For Al2GaSb3 (P3m1), the aim is to locate the strain along [0001] under uniaxial stress at which the uniaxial stress equals 0.9 GPa within 0.2 GPa. The runs below were done with PBE in VASP 6.6.1. For this question the available runs cover -2.4, -1.2, +1.2 and +2.4 % only.

The search begins at -2.4 %, where the result is -2.1 GPa. So far the result is too low. It is known that more stretching needs more tensile stress, so -1.2 % is the natural next step, and it gives -1.1 GPa. A linear estimate from the last two results puts the target near +1.2 %, so the next run is at +1.2 %, the closest setting available, and gives 1.0 GPa. This result lies within the tolerance, and the search ends.